## Looking for a target formation energy among crystals of space group Fmmm

The question here is which of 8 crystals of space group Fmmm has a formation energy of -0.70 eV/atom, within 0.05 eV/atom. We calculate the formation energy for one candidate at a time with PBE+U in VASP 6.6.1. For each candidate the mean atomic mass is already available:

| candidate | mean atomic mass (u) |
|---|---|
| Sr2Mn3CuO6 | 41.6 |
| Cr3CuAgO7 | 36.6 |
| Ba4La2Fe6O13 | 54.8 |
| Ba2Fe3AgO6 | 53.8 |
| KBa2Ni3O6 | 48.8 |
| Gd2Rh4IrB4 | 87.4 |
| Gd2Rh5B4 | 79.3 |
| Eu3Rh8C6 | 79.5 |

Among crystals of space group Fmmm, a higher mean atomic mass has mostly gone together with a higher formation energy in earlier results, which helps guide the choice here.

Our first calculation is for Ba2Fe3AgO6. The result is -1.82 eV/atom. To bring the value up, we choose a crystal with a higher mean atomic mass, namely Eu3Rh8C6 (79.5 u). The result is 0.09 eV/atom. That is too high, so we pick a crystal with a lower mean atomic mass next: Ba4La2Fe6O13, whose mean atomic mass is 54.8 u. It gives -2.44 eV/atom. That is too low. The next candidate, Gd2Rh5B4, has a higher mean atomic mass (79.3 u) and gives -0.70 eV/atom. The result falls inside the tolerance, so this crystal is the one we were after.